### Dependence of the density of CdP2 (Pna2_1) on pressure

This section finds the pressure giving CdP2 (Pna2_1) a density of 4.295 g/cm³, within 0.010 g/cm³, using PBEsol calculations in GPAW 26.7.0. Runs exist for 0, 1, 2, 3 and 4 GPa only. Other settings are not covered.

At 0 GPa, the first calculation yields 4.236 g/cm³. 2 GPa is chosen next. The value so far is too low, and pressure raises the density. The run with 2 GPa gives 4.362 g/cm³.

A straight line through the last two runs reaches the target at about 0.9 GPa. The nearest available setting is 1 GPa, which gives 4.301 g/cm³. The result matches 4.295 g/cm³ within the tolerance. The search ends after three runs.

The following table lists every run described above, in order of execution.

```
pressure (GPa)	density (g/cm³)
0	4.236
2	4.362
1	4.301
```